### Determination of the biaxial strain in the (001) plane that gives GaB2N3 (Imm2) a prescribed density

Calculations with PBEsol in SIESTA are used to find the biaxial strain in the (001) plane at which the density of GaB2N3 (Imm2) comes to 5.04 g/cm³, allowing a deviation of 0.01 g/cm³. The available settings are restricted to -1.6, -0.8, 0, +0.8 and +1.6 %, and no intermediate values can be computed.

Starting at 0 %, one obtains 4.93 g/cm³. At this stage the result is too low. It is known that stretching a crystal usually lowers its density, and the search therefore moves to −0.8 %, where the value is 4.98 g/cm³. A straight line through the last two runs reaches the target at about −1.76 %. The nearest available setting is −1.6 %, which gives 5.04 g/cm³. This result agrees with the target of 5.04 g/cm³ within the tolerance, and the search ends after three runs.

All runs discussed in this entry are summarised in the table below, in chronological order.

| strain (%) | density (g/cm³) |
|---|---|
| 0 | 4.93 |
| −0.8 | 4.98 |
| −1.6 | 5.04 |